We search 9 crystals of space group Pm-3m that contain fluorine for a Young's modulus of 34.1 GPa, allowing 2.0 GPa. The Young's modulus of each candidate is computed separately with PBE in Quantum ESPRESSO.

For each candidate, the mean nearest-neighbour distance is known from earlier calculations and is shown below.

```
candidate  mean nearest-neighbour distance (Å)
Na4Br3F                                 2.9164
CdPb3F8                                 2.4707
CsK3F4                                  2.8203
BaSr3F8                                 2.5674
CsLi3F4                                 2.5799
CsNa3F4                                 2.6628
Cd3PbF8                                 2.4131
Sr3CdF8                                 2.4580
K4IF3                                   3.0973
```

Among crystals of space group Pm-3m that contain fluorine, a larger mean nearest-neighbour distance has mostly gone with a lower Young's modulus in earlier results, and the search uses this as a guide. We begin with BaSr3F8, which gives 75.1 GPa. To bring the value down, the next candidate has a larger mean nearest-neighbour distance. This is K4IF3 at 3.0973 Å, giving 24.7 GPa. A linear estimate from the last two results gives a mean nearest-neighbour distance of about 2.9985 Å. The closest remaining candidate is Na4Br3F, at 2.9164 Å, which yields 31.8 GPa. The straight line through the last two results reaches the target at a mean nearest-neighbour distance of about 2.8578 Å. Next is CsK3F4, whose mean nearest-neighbour distance of 2.8203 Å is nearest, and the result is 34.9 GPa. The result is close enough to 34.1 GPa, and this crystal completes the search.